The goal is the pressure that brings the density of states near the Fermi level of Li2Br3 (R-3c) to 0.872 states/eV per atom, with a tolerance of 0.004 states/eV per atom. The runs use PBEsol in GPAW. Our setup supports runs at 0, 2, 4, 6 and 8 GPa only.

Starting at 4 GPa, the calculation gives 0.914 states/eV per atom. This is too high, and one run does not show which way to move, so the second run goes to 0 GPa. It gives 1.042 states/eV per atom.

A linear estimate from the last two runs puts the target near 5.3 GPa. We run at 6 GPa, the closest available setting, and obtain 0.880 states/eV per atom. We keep the direction and extend the step to 8 GPa. The result is 0.860 states/eV per atom. The target of 0.872 states/eV per atom lies between the results for 6 GPa and 8 GPa, which are neighbouring settings, but neither result falls within the tolerance. The closest is 6 GPa, with 0.880 states/eV per atom. A straight line between the two results reaches the target at about 6.8 GPa.